Finding the biaxial strain in the (001) plane that gives ZrTiNbN3 (Imm2) its wanted density

This search asks at which biaxial strain in the (001) plane ZrTiNbN3 (Imm2) reaches a density of 6.84 g/cm³, within 0.01 g/cm³. MACE 0.3.16 with MACE-MPA-0 supplies the values. The available runs use -0.8, 0, +0.8 and +1.6 %, and nothing lies in between.

Starting at 0 %, we find 6.90 g/cm³. The current result is too high. Since stretching a crystal usually lowers its density, the next run moves to +1.6 %, which gives 6.79 g/cm³. A linear estimate gives about +0.87 %. Since +0.8 % is the nearest available setting, we run it and get 6.84 g/cm³. The result falls within the tolerance, which completes the search.

The table lists each of these runs in turn, from first to last.

| strain (%) | density (g/cm³) |
|---|---|
| 0 | 6.90 |
| 1.6 | 6.79 |
| 0.8 | 6.84 |